Choosing among crystals that contain vanadium by formation energy

We have 9 crystals that contain vanadium. We look for one with a formation energy of -1.92 eV/atom, within 0.07 eV/atom. Each candidate is calculated separately with PBE, using Quantum ESPRESSO 7.5. The mean atomic mass is known in advance for each crystal. Here are the values.

```
candidate    structure  mean atomic mass (u)
VMo3Si4Ge4        Imm2                    62
VO2             rutile                    28
Nb2VN3           P-3m1                    46
VZn3        Cu3Au type                    62
NbV3N4           Pm-3m                    38
Ba2VAlSe6       P4/mmm                    83
CaV4Cu3O12        Im-3                    31
HfTi2V2Si3          Pm                    58
V3O4             Fd-3m                    31
```

Among crystals that contain vanadium, a higher mean atomic mass mostly goes with a higher formation energy. This is known from earlier results, and it guides our choice. For HfTi2V2Si3, the first candidate, we get -0.38 eV/atom. This is too high. So we pick a crystal with a lower mean atomic mass: VO2, with 28 u. It gives -2.35 eV/atom. The last two results define a straight line. On it, the target falls at a mean atomic mass of about 35 u. NbV3N4 comes closest, with 38 u, and gives -0.96 eV/atom. The value exceeds the target. Next is CaV4Cu3O12, with a lower mean atomic mass, namely 31 u. The calculation gives -1.94 eV/atom. The search ends here, since this crystal is the one we looked for.